Exercise: search 9 crystals of space group I4/mmm for a shear modulus of 76.52 GPa. The tolerance is 2.00 GPa. We calculate one candidate at a time with SevenNet-0 in SevenNet. We already know the mean nearest-neighbour distance for every candidate from earlier calculations. They are collected in the following table.

<table>
<tr><th>candidate</th><th>mean nearest-neighbour distance (Å)</th></tr>
<tr><td>MnAl4Pt</td><td>2.517</td></tr>
<tr><td>Zr3Hf2N5</td><td>2.263</td></tr>
<tr><td>Ba3Ru2O7</td><td>2.228</td></tr>
<tr><td>NiCu2Ag</td><td>2.634</td></tr>
<tr><td>Sb2SeO2</td><td>2.451</td></tr>
<tr><td>SrVBi2</td><td>3.103</td></tr>
<tr><td>Ni2PdPt</td><td>2.628</td></tr>
<tr><td>KLaZrSnO6</td><td>2.220</td></tr>
<tr><td>YInN2</td><td>2.374</td></tr>
</table>

For crystals of space group I4/mmm, earlier results link the mean nearest-neighbour distance to the shear modulus. A larger mean nearest-neighbour distance mostly comes with a lower shear modulus. The search follows this trend.

1. We start with NiCu2Ag. The calculation gives 26.29 GPa.
2. This is too low. So we choose a crystal with a smaller mean nearest-neighbour distance: KLaZrSnO6, with 2.220 Å. It gives 77.01 GPa.

The tolerance is met. We have found the crystal after two runs.